There are 10 crystals of two elements to choose from, and the one wanted has a minimum direct gap of 0.8 eV, to within 0.1 eV. Its minimum direct gap is found by calculations with PBE in VASP 6.6.1, done for one candidate after another.

From previous calculations, the formation energy is known for all of the candidates. These values are collected in the table.

```json
[
  {"candidate": "Ga2O3", "structure": "Pbcn", "formation energy (eV/atom)": -1.7581},
  {"candidate": "CdSe", "structure": "P6_3/mmc", "formation energy (eV/atom)": -0.5159},
  {"candidate": "SiO2", "structure": "Ima2", "formation energy (eV/atom)": -2.8051},
  {"candidate": "Ba2O3", "structure": "I4_1md", "formation energy (eV/atom)": -2.0580},
  {"candidate": "CdP2", "structure": "Pna2_1", "formation energy (eV/atom)": -0.1472},
  {"candidate": "BiF3", "structure": "Fm-3m", "formation energy (eV/atom)": -2.1709},
  {"candidate": "In2O3", "structure": "R3m", "formation energy (eV/atom)": -1.4929},
  {"candidate": "Si5C3", "structure": "C2/c", "formation energy (eV/atom)": 0.1363},
  {"candidate": "GaP", "structure": "Pa-3", "formation energy (eV/atom)": -0.2524},
  {"candidate": "CuP2", "structure": "P2_1/c", "formation energy (eV/atom)": -0.1375}
]
```

Earlier results for crystals of two elements show that those with a higher formation energy mostly have a lower value of the minimum direct gap. This was used to guide the choice of candidates. CdP2 is calculated first, with a result of 1.7 eV. Since the result is above the target, a crystal with a higher formation energy is chosen next. This is Si5C3, whose formation energy is 0.1363 eV/atom, and it gives 0.4 eV. A linear estimate points to a formation energy of about 0.0491 eV/atom. Among the remaining crystals, CuP2 is closest (-0.1375 eV/atom). For it, 0.9 eV is found. The result is within the tolerance, which means this crystal is the answer, found after three runs.